Hunting through crystals of the CsCl type that contain copper for a target elastic constant C12

The task: find among 13 crystals of the CsCl type that contain copper one whose elastic constant C12 is 109.08 GPa, within 3.00 GPa. I worked through the candidates one at a time with PET-OMat-S in UPET.

Here is the formation energy of each candidate, as found in earlier calculations.

```
candidate  formation energy (eV/atom)
NbCu                             0.20
CuRh                             0.16
CoCu                             0.26
HfCu                            -0.10
CuAg                             0.11
ScCu                            -0.27
NiCu                             0.08
CuRu                             0.44
TaCu                             0.19
ZnCu                            -0.09
ZrCu                            -0.12
TiCu                            -0.05
AlCu                            -0.16
```

In earlier results for crystals of the CsCl type that contain copper, a higher formation energy is mostly paired with a higher elastic constant C12. I used that pattern to decide which candidate to try. The first candidate is HfCu, and its elastic constant C12 comes out as 114.27 GPa. The value is too high, so the next candidate has a lower formation energy: ZrCu, at -0.12 eV/atom, giving 108.28 GPa. That meets the target of 109.08 GPa, so this crystal is the one.